**Finding the biaxial strain in the (11-20) plane that gives TaNbC (P3m1) a chosen strain normal to the plane**

Calculations with PBEsol, run in GPAW, can tell us at which biaxial strain in the (11-20) plane the strain normal to the plane of TaNbC (P3m1) comes to 1.061 %, within a tolerance of 0.200 %. It helps to keep in mind that the calculations cover just -3, -1.5, +1.5 and +3 %, and nothing beyond these settings.

At +3 %, the starting point, the result is -1.750 %. The value so far is too low. Since a crystal that is stretched in a plane usually gets thinner across it, the next setting to try is +1.5 %, on the side this points to. It gives -0.932 %. If the result changed in a straight line, the target would lie at about -2.2 %. The run at -1.5 %, the nearest available setting, gives 1.020 %. That result lies within the tolerance, and the search ends here, after three runs.